For a set of 10 crystals that contain nitrogen, a candidate with an effective hole mass of 0.286 mₑ, within 0.005 mₑ, was sought. The calculations were performed with FLEUR MaX-R8.1 and PBE, one candidate at a time. Prior to these calculations, all structures were relaxed at the r2SCAN level. Earlier calculations provide the minimum direct gap for every candidate. These values are given below.

| candidate | structure | minimum direct gap (eV) |
|---|---|---|
| ScAl2GaN4 | P4/mmm | 0.811 |
| B2PN | P-4m2 | 0.506 |
| AlB2PN2 | I-4m2 | 1.314 |
| GaN | zinc blende | 1.773 |
| YSc2AlN4 | Pmm2 | 0.351 |
| InB2PN2 | P3m1 | 0.387 |
| Sc2InN3 | P-3m1 | 2.099 |
| YScAl2N4 | P4/mmm | 0.435 |
| YScIn2N4 | Cm | 1.254 |
| GaB2PN2 | P3m1 | 1.262 |

Earlier results for crystals that contain nitrogen show that those with a larger minimum direct gap mostly have a larger effective hole mass. This trend was used to guide the choice of candidates.

The search was started with ScAl2GaN4, giving 0.330 mₑ. This result is too high, so a crystal with a smaller minimum direct gap was chosen next: B2PN, whose minimum direct gap is 0.506 eV. It gave 0.281 mₑ. This crystal is therefore the one that was sought, and the search was ended.